The goal is a mean nearest-neighbour distance of 2.667 Å for InPbS (R-3m), within 0.002 Å. We vary the pressure and calculate each setting with rev-vdW-DF2 in VASP 6.6.1. We pick the answer from 0, 1, 2 and 3 GPa, because those are the only settings we can run.

We start at 0 GPa and get 2.696 Å.

The current value is too high. Physics tells us that pressure usually brings the atoms closer together. On that basis we pick 2 GPa next and get 2.668 Å. The result falls within the tolerance, and we stop after two runs.